### Adjustment of strain along [001] under uniaxial stress to reach the required maximum zone-centre phonon frequency without LO shift of SrCu2O2 (I4_1/amd)

The objective was a maximum zone-centre phonon frequency without LO shift of 607 cm⁻¹ (tolerance 2 cm⁻¹) for SrCu2O2 (I4_1/amd), adjusted through the strain along [001] under uniaxial stress. Runs were done in the unnamed plane-wave code with r2SCAN+D4. Runs were restricted to -2, -1, 0, +1 and +2 %.

The starting point was 0 %. The result was 614 cm⁻¹.

This was too high. With only one run, the direction was not yet known, so a second run was made at +1 %. It gave 606 cm⁻¹.

This satisfied the target value, 607 cm⁻¹, within the tolerance. The search was stopped after two runs.